# Picking a crystal by its formation energy from crystals that contain tungsten

Here we have 13 crystals that contain tungsten, and we look for one with a formation energy of -2.164 eV/atom, within 0.040 eV/atom. The formation energy is calculated for one candidate at a time with rVV10 in the unnamed plane-wave code.

For every candidate, the mean atomic mass is known in advance:

| candidate | structure | mean atomic mass (u) |
|---|---|---|
| Ta3WTe6Se2 | P3m1 | 137.52 |
| WMo2Te2Se2S2 | P3m1 | 94.78 |
| WMoO6 | Amm2 | 46.97 |
| Re3WTe4S4 | P3m1 | 115.09 |
| HfWTe2S2 | P3m1 | 113.61 |
| W4Te3Se3S2 | P3m1 | 118.27 |
| WSnSeS3 | P3m1 | 79.62 |
| Ta2W2Te5S3 | P3m1 | 121.98 |
| TaWS4 | P-6m2 | 82.17 |
| ZrWTe3S | P3m1 | 114.99 |
| W3Te4S2 | P1 | 125.12 |
| ReW3Te4Se4 | P3m1 | 130.33 |
| V3WTe4Se4 | P3m1 | 96.91 |

Earlier results for crystals that contain tungsten show that those with a higher mean atomic mass mostly have a higher formation energy. We use this to guide our choice.

The first candidate is Re3WTe4S4, which gives -0.113 eV/atom. The value is above the target. We move to a lower mean atomic mass and pick WMoO6, with 46.97 u, which gives -2.167 eV/atom. That is the crystal we wanted. The search ends here.